This search runs through 12 crystals of three elements to find a band gap of 4.490 eV, allowing 0.200 eV. Calculations with HSEsol in VASP are done for one crystal at a time. Relaxation of the structures was done separately, with PBEsol, before the present calculations.

Known values of mean atomic mass for the candidates are listed below.

| candidate | mean atomic mass (u) |
|---|---|
| SiGe2Sn (P-4m2) | 73.0 |
| NaZnAs (P4/nmm) | 54.4 |
| GeSn3O8 (C2/m) | 46.4 |
| Si5GeSn2 (Cmm2) | 56.3 |
| BaZrO3 (I4/mcm) | 55.3 |
| ScBiO3 (R3c) | 60.4 |
| Zn2TeS (P3m1) | 72.6 |
| SnPb4Te5 (I4/mmm) | 158.6 |
| MnCrTe2 (P-3m1) | 90.5 |
| InBO3 (R-3c) | 34.7 |
| HfBeSi (P6_3/mmc) | 71.9 |
| HgPbSe2 (P3m1) | 141.4 |

Among crystals of three elements, a higher mean atomic mass has mostly gone with a smaller band gap in earlier results. The choice of candidates follows this.

The calculation for MnCrTe2, the first candidate, yields 0.000 eV. The value lies below the target. Next comes InBO3, which has a lower mean atomic mass, namely 34.7 u, and gives 4.619 eV. This is the crystal sought. The search ends after two runs.